The target is a phonon-limited hole mobility at 300 K along the stress of 2593.66 cm²/(V s) for C (diamond), with a tolerance of 200.00 cm²/(V s). Runs with PBEsol in Quantum ESPRESSO are made at different values of the strain along [111] under uniaxial stress until it is met. The mobility also draws on other calculations: HSE06 bands from VASP, and GGA electron–phonon couplings from Quantum ESPRESSO. No settings other than -2.4, -1.2, 0, +1.2 and +2.4 % can be run.

A first run at −2.4 % gives 28504.11 cm²/(V s).

The first run used an extreme setting, and its value was too high. Only settings on one side therefore remain. The next run uses 0 %. It gives 2602.77 cm²/(V s). The target of 2593.66 cm²/(V s) is thus met within the tolerance. The search ends after two runs.